### Strain along [0001] under uniaxial stress as a control on the uniaxial stress of Mn2CdTe3 (P-6m2)

For Mn2CdTe3 (P-6m2), we search for the strain along [0001] under uniaxial stress that yields a uniaxial stress of -0.47 GPa within 0.10 GPa, running PBE calculations in VASP. Runs are available at -2, -1, +1 and +2 % and at no other settings.

We begin at +2 % and obtain 1.00 GPa.

The search now has a value that is too high. Because more stretching needs more tensile stress, it turns to +1 %, and this run produces 0.49 GPa.

A linear estimate places the target at about -0.9 %. Taking the nearest available setting, -1 %, we obtain -0.49 GPa.

The value now falls within the tolerance, which ends the search after three runs.